### Which biaxial strain in the (010) plane gives Zn3HgSe4 (Pm) the wanted density

The question here is which biaxial strain in the (010) plane brings the density of Zn3HgSe4 (Pm) to 6.213 g/cm³, within 0.005 g/cm³. I ran PBEsol in VASP to find it. The available runs cover -1.5, -1, -0.5 and 0 % and nothing in between.

I start at 0 % and get 6.183 g/cm³. At this point the value was too low, and it is known that stretching a crystal usually lowers its density. Following that, I tried -0.5 %, which gave 6.215 g/cm³. That is close enough, so no further runs were needed.